# Progress report: searching crystals that contain tin for a given minimum direct gap

Among 12 crystals that contain tin, I am looking for one with a minimum direct gap of 1.454 eV, within 0.090 eV. I calculate the minimum direct gap one candidate at a time with PBE in CP2K 2026.2. Earlier calculations already provide the mean nearest-neighbour distance of each candidate. I list these values here.

| candidate | structure | mean nearest-neighbour distance (Å) |
|---|---|---|
| SnPb4Se5 | I4/mmm | 3.07 |
| SrTi2SnO6 | P4/mmm | 2.14 |
| SnO2 | P3_221 | 1.98 |
| TaAlSn2O6 | P4/mmm | 2.09 |
| TiGe2SnO8 | Cmmm | 1.96 |
| GeSn2N4 | Pm | 1.96 |
| SnPb4Te5 | I4/mmm | 3.26 |
| Ge3Sn2Te5 | C2/m | 3.04 |
| Ba2ZrSnO6 | Fm-3m | 2.29 |
| NaLaSn2O6 | Amm2 | 2.17 |
| Si2SnCO8 | P3 | 1.55 |
| Si7Sn3 | Imm2 | 2.45 |

I used a trend from earlier results for crystals that contain tin. Those with a larger mean nearest-neighbour distance mostly have a smaller minimum direct gap.

1. I started with SnPb4Te5. Its minimum direct gap comes out as 0.564 eV.
2. Since the result is too low, I moved to Ge3Sn2Te5, whose mean nearest-neighbour distance is smaller at 3.04 Å. The result is 0.217 eV.
3. For Ge3Sn2Te5 the value moved the wrong way, contrary to what the rule of thumb suggests. So the mean nearest-neighbour distance does not decide everything, and I carry on. Since the result is too low, I moved to Si7Sn3, whose mean nearest-neighbour distance is smaller at 2.45 Å. The result is 0.448 eV.
4. The value is too low. So the next pick is TiGe2SnO8, whose mean nearest-neighbour distance is smaller, at 1.96 Å. It gives 1.610 eV.
5. A straight line through the last two results puts the target at a mean nearest-neighbour distance of about 2.03 Å. Of the remaining candidates, SnO2 comes nearest (1.98 Å), and it gives 1.844 eV.
6. Against the rule of thumb, SnO2 took the result further from the target. The mean nearest-neighbour distance is clearly not the only factor, and the search goes on. Since the result is too high, I moved to NaLaSn2O6, whose mean nearest-neighbour distance is larger at 2.17 Å. The result is 1.413 eV.

This crystal is the one that matches the target of 1.454 eV, so the search is complete.